This example searches 12 crystals that contain tellurium for a minimum direct gap of 0.4 eV, within 0.1 eV. Using CP2K 2026.2 with PBE, we calculate the candidates one by one. The crystal structures were relaxed beforehand with PBEsol, a different method from the one used for these values. Each candidate's mean atomic mass is known in advance. The values are as follows.

```
candidate  structure  mean atomic mass (u)
Mg6TeSeS4         P3                    40
Zn5Te4Se         I-4                    92
Zn2TeSe       Pmn2_1                    84
Sr2TeO5         C2/c                    48
Zn3TeO6           R3                    42
YAgTe2       P-42_1m                   113
Na2TeH2O          Pm                    32
Sn2TeO5         C2/c                    56
CdTe          P6_3mc                   120
SrZnTeO         Cmcm                    74
GePbTeS          R3m                   110
Pb3TeSeS        P3m1                   143
```

Among crystals that contain tellurium, earlier results show a general pattern: where the mean atomic mass is higher, the minimum direct gap is mostly smaller. This helps guide the search.

The first candidate is Mg6TeSeS4, with a minimum direct gap of 2.7 eV. Too high. Pb3TeSeS, with a higher mean atomic mass of 143 u, comes next. It yields 0.4 eV. This matches the target within the tolerance, so this crystal is the one we were looking for.